## Controlling the mean nearest-neighbour distance of Co3Sn2S2 (R-3m) through the biaxial strain in the (10-10) plane

To determine the biaxial strain in the (10-10) plane at which Co3Sn2S2 (R-3m) attains a mean nearest-neighbour distance of 2.2649 Å, within 0.0008 Å, a series of PBEsol calculations was carried out in VASP. Only the settings -1.5, -1, -0.5 and 0 % can be examined, as the runs are restricted to these values.

The first calculation, at 0 %, gives 2.2822 Å. Because stretching a crystal usually moves its atoms apart, a result that is too high points to the side of the range where -0.5 % lies, and the run at that setting gave 2.2765 Å. Drawing a straight line through the last two points suggests a setting of about -1.52 %. The calculation at -1.5 %, the nearest possible value, gives 2.2652 Å. This lies within the tolerance, and the search ended there.